**Finding the pressure that gives Al3Ga2P5 (I-4m2) the wanted mean nearest-neighbour distance**

This part looks for the pressure that gives Al3Ga2P5 (I-4m2) a mean nearest-neighbour distance of 2.31 Å, within 0.01 Å. All runs use PET-MAD-S 1.6 in UPET. The workflow supports runs at 0, 1.5, 3, 4.5 and 6 GPa and at no other settings.

The first run, at 0 GPa, gives 2.37 Å. So far the result is too high. We know that pressure usually brings the atoms closer together, and that points the search toward 3 GPa. The run with 3 GPa gave 2.34 Å. A linear estimate based on the last two runs gives about 6.0 GPa. The closest available choice is 6 GPa, which yields 2.31 Å. That is within the tolerance, so the search stops here.